I looked for the thickness of a film with (110) faces that brings the band gap of GeSnSeS (Pmc2_1) to 0.848 eV, within 0.020 eV, using PBE in GPAW 26.7.0 and trying one setting after another. I should add that the structures used here had already been relaxed with PBEsol. Bear in mind that the calculations can be set up at 5.8, 8.8, 11.7 and 14.6 Å and at no other settings.

My starting point was 14.6 Å, and the result there was 0.787 eV. With the first run at the very end of the range and its value too low, there was just one direction left to go. 8.8 Å came next and gave 1.002 eV. The results at 8.8 Å and 14.6 Å lie on either side of the target, so I ran 11.7 Å, which sits between them. It came out at 0.843 eV. Since this lies within the tolerance, the search was complete after three runs.

For reference, the table below lists every run from above in the order it was done.

```
thickness (Å),band gap (eV)
14.6,0.787
8.8,1.002
11.7,0.843
```